The question was at which thickness of a film with (001) faces the mean nearest-neighbour distance of Ga2O3 (C2/m) reaches 1.829 Å, within 0.001 Å. We answered it with LDA calculations in the unnamed code. Only the settings 5.6, 11.2, 16.8 and 22.3 Å were available for the runs.

At 16.8 Å, the first calculation gave 1.833 Å.

Because the value was too high and one run gave no direction, we made a second run at 11.2 Å. It came out at 1.829 Å. It lay within the tolerance, and the search stopped there.